Among 8 crystals with the wurtzite structure, we seek one with a lattice parameter a of 4.2968 Å within 0.0400 Å. The calculations use revPBE+D3 as implemented in GPAW 26.7.0, one candidate at a time.

Each candidate is listed with its known mean atomic mass.

```
candidate  mean atomic mass (u)
AlAs                         51
GaN                          42
AlN                          20
ZnS                          49
ZnTe                         96
BAs                          43
InAs                         95
InN                          64
```

The choice of candidates follows a trend in earlier results for crystals with the wurtzite structure. There, a higher mean atomic mass mostly comes with a larger lattice parameter a. Our first candidate, ZnS, yields 3.7852 Å. This falls short of the target. The next candidate has a higher mean atomic mass. We choose InN, with 64 u, which yields 3.5502 Å. InN departs from the expected trend. Its result lies further from the target. Other factors besides the mean atomic mass must matter. Since the value is below the target, we try ZnTe, with a higher mean atomic mass of 96 u. This gives 4.2946 Å. With this result inside the tolerance, the search identifies this crystal and stops.